## Band gap of Si3C5 (P-43m) as a function of biaxial strain in the (001) plane

For Si3C5 (P-43m), which biaxial strain in the (001) plane gives a band gap of 1.21 eV within 0.01 eV? Calculations with PBE in Elk 10.4.9 decide. Restriction: the setting is limited to -2.25, -1.5, -0.75 and 0 %.

Starting at -2.25 %: 1.13 eV.

Since the first run already sat at an end of the range and came out too low, every remaining candidate lies on one side of it. Next: -1.5 %. Result: 1.21 eV. That meets the target of 1.21 eV within the tolerance, so no further run is needed.